**Search over pressure for a target volume per atom of ReMoSe3S (P3m1)**

Target: a volume per atom of 18.16 Å³ for ReMoSe3S (P3m1), within 0.06 Å³. Parameter: pressure. Method: LDA in SIESTA. Settings other than 0, 1, 2 and 4 GPa cannot be run.

A first calculation at 0 GPa yields 18.80 Å³. So far the value is too high. It is known that pressure lowers the volume per atom. The next setting is therefore 2 GPa, which gives 18.15 Å³. Result: 2 GPa, with 18.15 Å³. The target of 18.16 Å³ is met after two runs.